Among 10 single layers, the one with an in-plane Young's modulus of 71 N/m, within 2 N/m, is sought. Candidates are calculated one after another with PET-OMat-S, using UPET 0.3.1.

The mean nearest-neighbour distance of each candidate, known from earlier calculations, is listed in the following table.

| candidate | mean nearest-neighbour distance (Å) |
|---|---|
| GaInS3 | 2.38 |
| ZrTiS6 | 2.30 |
| ZrSe2 | 2.71 |
| AlBSb2 | 2.28 |
| AlBAs2 | 2.07 |
| VPtSe4 | 2.53 |
| Al2SeS | 2.40 |
| TiS2 | 2.43 |
| AlBP2 | 1.97 |
| Pb2SeS | 2.76 |

Earlier results for single layers show that a larger mean nearest-neighbour distance mostly goes with a lower in-plane Young's modulus. This tendency guided the choice of candidates.

For the first candidate, ZrTiS6, the in-plane Young's modulus comes out as 81 N/m. Since the result is too high, TiS2 is chosen next for its larger mean nearest-neighbour distance of 2.43 Å. Its calculated value is 68 N/m. From the last two results, a linear estimate gives a mean nearest-neighbour distance of roughly 2.40 Å. The nearest remaining candidate, Al2SeS, has 2.40 Å and gives 70 N/m. This crystal is therefore the one sought.